This search finds the biaxial strain in the (110) plane for which Ti5C2N3 (I4/mmm) reaches an in-plane stress of -3.743 GPa, with a tolerance of 0.700 GPa. Runs use PBEsol in Quantum ESPRESSO. The answer must come from runs at -1, -0.5, +0.5 and +1 %, since these are the only settings that can be computed.

The first run, at +0.5 %, gives 3.303 GPa. The value is too high. Since more stretching needs more tensile stress, the next run uses -1 %, which gives -7.289 GPa. A straight line through the last two runs reaches the target near -0.50 %. The nearest available setting, -0.5 %, gives -3.539 GPa. The target is met within the tolerance, which ends the search.